This section looks among 11 crystals of four elements for one whose band gap lies within 0.09 eV of 2.29 eV. Each candidate was calculated in turn with PBE in VASP. Before these calculations, I relaxed the crystal structures with r2SCAN. For all candidates the mean atomic mass is known beforehand, as shown here.

```
candidate	mean atomic mass (u)
RbCuAgBr4 (P4_2/mmc)	82.36
BeGeTeC (I2_12_12_1)	55.31
Mg2SnPbS4 (Cmmm)	62.84
Sc2GeTe2Se2 (I-4m2)	82.24
Ca2WTeO8 (I-4)	43.30
Cs2InAgCl6 (Fm-3m)	70.12
SiGeSn2O8 (P1)	38.84
ZrHf5CN5 (Cm)	88.81
SrSn2PbO6 (P4/mmm)	62.82
In2CdGeO6 (P-6m2)	51.07
Sc2TaNbO8 (Immm)	40.98
```

In earlier results for crystals of four elements, those with a higher mean atomic mass mostly had a smaller band gap. I relied on this when choosing the next candidate.

A first calculation for BeGeTeC gave 0.00 eV. With the result too low, a lower mean atomic mass was called for, and Sc2TaNbO8 (40.98 u) came next, giving 2.23 eV. That places the crystal within the tolerance, and the search among the candidates ended there.